We want to find the biaxial strain in the (11-20) plane at which Ti7C3N4 (R3m) has a density of 5.047 g/cm³, allowing 0.010 g/cm³ either way. Each run is a calculation with PET-MAD-S 1.6 in UPET. Runs are available at -1.5, -0.75, 0, +0.75 and +1.5 % and at no other settings.

The first run, at 0 %, gives 5.149 g/cm³.
The value so far is too high. We know that stretching a crystal usually lowers its density, so the next setting to try is +0.75 %. It gives 5.096 g/cm³.
The straight line through our last two points crosses the target near +1.44 %. Running at +1.5 %, the closest setting, gives 5.043 g/cm³.
We are now close enough to the target of 5.047 g/cm³, and the search is complete after three runs.

To close this part, the following table gathers all the runs in the order they were carried out.

| strain (%) | density (g/cm³) |
|---|---|
| 0 | 5.149 |
| 0.75 | 5.096 |
| 1.5 | 5.043 |